Searching crystals of three elements for a chosen density

We look for a crystal among 10 crystals of three elements with a density of 8.8 g/cm³, to within 0.2 g/cm³. Each candidate is calculated separately, using PBEsol in VASP 6.6.1.

For every candidate, the mean atomic mass is known beforehand and given below.

\begin{tabular}{lrr}
\hline
candidate & structure & mean atomic mass (u) \\
\hline
Ba2BiSb2 & Immm & 145 \\
GeSb2Te4 & P1 & 118 \\
Zn2SeS & P-4m2 & 60 \\
Al7GaN8 & P3m1 & 23 \\
SrGe2Se3 & P6/mmm & 78 \\
GeSb4Te4 & P-3m1 & 119 \\
KSi2Sb3 & P3m1 & 77 \\
Si2N2O & Cmc2\_1 & 20 \\
Mg2NCl & R-3m & 25 \\
GaIr3Si2 & P6/mmm & 117 \\
\hline
\end{tabular}

Among crystals of three elements, a higher mean atomic mass has mostly gone with a higher density in earlier results, and the search uses this to choose the next candidate.

The first candidate is Al7GaN8, and its density comes out as 3.6 g/cm³. That is too low, so the next candidate has a higher mean atomic mass: GaIr3Si2, with 117 u. It gives 12.3 g/cm³. A straight line through the last two results puts the target at a mean atomic mass of about 79 u. Of the candidates left, SrGe2Se3 comes nearest (78 u), and it gives 5.2 g/cm³. For a target of 8.8 g/cm³, the results so far and the search rule place the required mean atomic mass between 78 u and 117 u. None of the candidates not yet tried has a mean atomic mass in that window, so the search ends without a match after three runs. The best result was 12.3 g/cm³, found for GaIr3Si2.